At what share of As replaced by Sb does the mean nearest-neighbour distance of Al4As3P (Cm) reach 2.445 Å within 0.006 Å? Runs with PET-MAD-S 1.6 in UPET settle this. Calculations are available only at 0, 33.3, 66.7 and 100 %, so the answer must be chosen from these settings.

A first calculation at 100 % yields 2.532 Å. A value above the target at the extreme first setting leaves only the settings on one side. Of these, 66.7 % comes next and yields 2.486 Å. The last two points, joined by a straight line, meet the target at roughly 37 %. The closest available setting is 33.3 %, with a result of 2.445 Å. This meets the target of 2.445 Å within the tolerance, and no further runs are needed.